Using GPAW and HSE06@PBE, a series of runs was performed on Bi2Te3 (single layer) to locate the strain along a shortest lattice vector under uniaxial stress at which its minimum direct gap equals 1.63 eV within 0.01 eV. Structural relaxation was carried out beforehand with PBEsol, and the resulting structures were used without further change. Calculations are available only at 0, +1, +2 and +3 %.

At 0 %, the initial calculation yields 1.85 eV. With the first run at the outermost setting and its value too high, only settings on the opposite side are left to consider. The next run, at +2 %, gives 1.72 eV. A straight line through the last two runs reaches the target at about +3.4 %. The nearest available setting, +3 %, gives 1.63 eV. The result is within the tolerance, so no further runs are needed. The search required three runs in total.